**Determination of the biaxial strain in the (0001) plane at which ZnSe (wurtzite) attains a prescribed volume per atom**

For ZnSe (wurtzite), the biaxial strain in the (0001) plane is sought at which the volume per atom amounts to 24.2 Å³, with a tolerance of 0.1 Å³. Calculations with PBE in Quantum ESPRESSO serve to find it. The settings open to calculation are restricted to 0, +1, +2 and +3 %.

The starting point is 0 %, for which 23.5 Å³ is found. The value obtained so far is too low. Since stretching a crystal usually gives it more volume, the next run is made at +2 %, which gives 24.2 Å³. This is within the tolerance, and the search ends.